Here it is shown how the biaxial strain in the (010) plane can be found at which the in-plane stress of Cd7HgS8 (Cm) equals -1.43 GPa to within 0.20 GPa. Each run is a calculation with PBEsol in VASP 6.6.1. It should be kept in mind that runs are possible at -2, -1, +1 and +2 % and at no other settings.

To begin with, a calculation is made at +2 %. It gives 1.66 GPa. So far the result is too high. It is known that more stretching needs more tensile stress. Accordingly, +1 % is tried next, and 0.82 GPa is obtained. From the last two runs, a straight line gives about -1.7 % for the target. The closest available setting, -2 %, is chosen, and -1.46 GPa is found. The target is reached at -2 % with -1.46 GPa, and no further runs are needed.